Tuning the maximum zone-centre phonon frequency without LO shift of SnSe (single layer): a search over biaxial strain in its plane

The maximum zone-centre phonon frequency without LO shift of SnSe (single layer) is calculated at several values of biaxial strain in its plane with PBE in GPAW 26.7.0, until it reaches 203.0 cm⁻¹ to within 0.5 cm⁻¹. Runs can be carried out at 0, +1.2, +2.4 and +4.8 %, and nowhere in between.

At 0 %, the first calculation gives 193.8 cm⁻¹. With the first result too low at an end of the range, only one side of the settings was left to try. Setting +2.4 % came next and yielded 198.8 cm⁻¹. On a linear estimate from the two latest runs, the target lies near +4.4 %. The nearest setting is +4.8 %, giving 202.8 cm⁻¹. This lies within the tolerance, so the search ends here.